This problem asks for the pressure that brings the Fermi velocity of BaPbNCl (Pmm2) to 4.497 ×10⁵ m/s, within 0.050 ×10⁵ m/s. Each run is a PBEsol calculation in the unnamed code. Only the settings 0, 1.5, 3, 4.5 and 6 GPa are available for the runs.

The first run, at 0 GPa, gives 4.000 ×10⁵ m/s.

The first run, at the extreme setting, gave a value that was too low, which leaves only one direction open. The run at 3 GPa comes next and yields 4.512 ×10⁵ m/s. The target is reached at 3 GPa, where the result is 4.512 ×10⁵ m/s. This required two runs.